The question addressed here is which of 12 crystals of space group Amm2 that contain carbon has a shear modulus of 76.36 GPa, within 5.00 GPa. The shear modulus is calculated with PET-MAD-S 1.6 in UPET, one candidate at a time.

Values of the formation energy, known from earlier calculations, are tabulated below for all candidates.

```
candidate	formation energy (eV/atom)
Ta2VCN2	-0.9798
Hf3Nb5C8	-0.8706
W2MoSiC2	-0.0510
TaNbVCN2	-0.9158
TaNb4C3N2	-0.8125
Hf3Nb5C7N	-0.9740
Ta2MoCN2	-0.8094
Zr3HfC3N	-1.3485
Zr3HfCN3	-1.7922
Nb6SiC2N3	-0.7154
Ge7C	0.4042
Si22SnC	0.0836
```

Among crystals of space group Amm2 that contain carbon, a higher formation energy has mostly gone with a lower shear modulus in earlier results, and the search makes use of this.

Starting with Zr3HfC3N, the calculation gives a shear modulus of 162.94 GPa.

As the value exceeds the target, the next candidate is chosen with a higher formation energy. This is Si22SnC (0.0836 eV/atom), which yields 57.72 GPa.

A straight line through the last two results puts the target at a formation energy of about -0.1701 eV/atom. Of the remaining candidates, W2MoSiC2 comes nearest (-0.0510 eV/atom), and it gives 88.71 GPa.

After three runs, no crystal satisfying the criterion has been found. The results obtained and the rule that directed the search indicate a formation energy in the range from -0.0510 eV/atom to 0.0836 eV/atom for the wanted crystal. No candidate that has not yet been tried lies in this range. The nearest value recorded is 88.71 GPa, for W2MoSiC2.